# Finding the biaxial strain in the (0001) plane that gives ZrReS4 (P-6m2) the wanted volume per atom

We want the biaxial strain in the (0001) plane at which ZrReS4 (P-6m2) has a volume per atom of 19.73 Å³, within 0.04 Å³. The calculations for this are done with PBE+D3(BJ) in VASP. For this question, the runs are limited to -1, -0.5, 0, +0.5 and +1 %. Other settings cannot be computed here.

For a start, we try 0 %, which gives 19.38 Å³.

The value so far is too low. Since stretching a crystal usually gives it more volume, the next run uses +1 %, and it gives 19.73 Å³.

We have hit the target of 19.73 Å³ closely enough, so no more runs are needed. In total the search took two runs.